The search covers 12 crystals that contain silicon. The target is a density of 5.06 g/cm³ with a tolerance of 0.20 g/cm³, and each candidate is calculated singly with MACE-MPA-0 in MACE 0.3.16. The mean atomic mass of each candidate needs no new calculation. It is given in the table below.

```
candidate      structure  mean atomic mass (u)
HfTiV2Si8             Cm                  46.1
Hf4SiGeSn2O16       Pmmm                  54.5
ZrSiGeSnO8          Imm2                  36.6
Ta3Si4Ge2C5           Cm                  61.5
PdPtSiGe              Pc                 100.6
SiGeS2O2            Cmmm                  32.8
CoCuSi2           Pmc2_1                  44.7
Co3NiSi8            R-3m                  38.3
Na2CdSi            F-43m                  46.6
Co2NiRuSi8          Pmm2                  41.9
MoSi7C8              R3m                  24.3
Si2Ge2C              R3m                  42.7
```

Earlier work on crystals that contain silicon links the mean atomic mass to the density. Where the mean atomic mass is higher, the density is mostly higher as well. This guides the selection.

1. First, Hf4SiGeSn2O16 is examined. Its density is 7.75 g/cm³.
2. The value exceeds the target, so the search moves to a lower mean atomic mass. The next candidate, MoSi7C8, has 24.3 u. It yields 3.74 g/cm³.
3. A linear estimate from the last two results places the target near a mean atomic mass of 34.2 u. The closest remaining candidate is SiGeS2O2, at 32.8 u. Its result is 4.03 g/cm³.
4. Too low a value calls for a higher mean atomic mass. The candidate Co2NiRuSi8, with 41.9 u, is calculated next and gives 5.10 g/cm³.

This is the crystal that was looked for. No further candidate needs to be examined.